## The volume per atom of crystals of space group R3m: looking for a target value

Out of 11 crystals of space group R3m, I looked for one with a volume per atom of 23.564 Å³, within 0.500 Å³. Each candidate was calculated in turn using PET-OMat-S in UPET. The table below gives the mean atomic mass of every candidate, which was known beforehand.

```
candidate,mean atomic mass (u)
Mg5Hg3Se4S4,72.96
Ni3Cu3Sn2,75.52
GaB3SbN3,33.24
SiGe3Sn3C,76.76
WSi4C5,35.62
B5Sb3As2,56.92
Al4GaN5,24.77
Mn2NiAuSb2,101.51
AlGaIn2P4,56.28
ScAuSeS,88.24
CoPt2IrSi8,72.17
```

For crystals of space group R3m, earlier results suggest that a higher mean atomic mass usually goes with a larger volume per atom. This trend helped to decide which candidate to try next.

The first candidate is Al4GaN5, and its volume per atom comes out as 10.873 Å³. The value is below the target, so the next candidate has a higher mean atomic mass. This is SiGe3Sn3C (76.76 u), which gives 23.903 Å³. This is within the tolerance, so this crystal is the one that was being looked for.